Which of 11 crystals of space group I4/mmm has a volume per atom of 10.1 Å³, within 0.9 Å³? We calculate the volume per atom for one candidate at a time with PBE in CP2K 2026.2. Each candidate comes with a known mean atomic mass, as listed below.

| candidate | mean atomic mass (u) |
|---|---|
| Pb5Te4S | 157.85 |
| Ba3Y2S6 | 71.11 |
| Sr2Bi | 128.07 |
| ScCu2 | 57.35 |
| NbAs2 | 80.92 |
| Pb4P | 171.95 |
| Hf4NbN5 | 87.69 |
| LaCo2Si2 | 62.59 |
| Zr2GeO6 | 39.01 |
| Ba3In2O6 | 67.06 |
| Li2Ta2PbO7 | 57.91 |

Among crystals of space group I4/mmm, a higher mean atomic mass has mostly gone together with a larger volume per atom in earlier results. This helps us decide which candidate to try.

1. The first candidate is LaCo2Si2, and its volume per atom comes out as 16.2 Å³.
2. To bring the result down, we choose Zr2GeO6, whose mean atomic mass is lower at 39.01 u. The calculation gives 10.7 Å³.

So this is the crystal in question, and no further candidates need to be checked.